Which of 11 crystals of four elements has a minimum direct gap of 1.442 eV, within 0.080 eV? To answer this, the minimum direct gap is calculated candidate by candidate at the HSE06+D3(BJ) level using VASP 6.6.1. Prior to these calculations, all structures were relaxed using PBE.

For each candidate, the mean atomic mass is available in advance and is shown below.

```
candidate	structure	mean atomic mass (u)
Be2CdHgTe4	P3m1	105.2
Cs2Rb2Se3S3	Cm	77.0
GaAgSbCl	R3m	83.7
Mg2SiSnN4	I-4	31.4
RbK3SeO4	R3m	38.4
Rb2AgBiCl6	P4/mmm	70.0
RbK3SeS4	R3m	45.6
ZnIn4SiN6	Cm	53.1
Be2CdHgSe4	P3m1	80.9
B4Sb2AsP	Pm	49.1
Bi3SbTe5Se	Cm	146.6
```

For crystals of four elements, earlier data suggest that the minimum direct gap is mostly smaller where the mean atomic mass is higher, which is used to direct the search.

The first candidate, Mg2SiSnN4, gives a minimum direct gap of 3.569 eV.

As this exceeds the target, a crystal with a higher mean atomic mass is chosen next: Be2CdHgTe4, with 105.2 u, which gives 1.473 eV.

The target is reproduced within the tolerance, and this crystal is accordingly selected.